## Setting the density of Li3Sb (Fm-3m) through the share of Sb replaced by Bi

For Li3Sb (Fm-3m), we look for the share of Sb replaced by Bi giving a density of 3.436 g/cm³, accepting results within 0.090 g/cm³. The calculations use r2SCAN in VASP 6.6.1. No intermediate settings are available, as runs are limited to 0, 25, 50, 75 and 100 %.

At 50 %, the initial run yields 4.290 g/cm³. The result exceeds the target. To establish the direction, a further run is made at 0 %, returning 3.391 g/cm³. That is within the tolerance of the target value, and no further runs are needed. For reference, interpolating between runs places exactly 3.436 g/cm³ at around 2.5 %.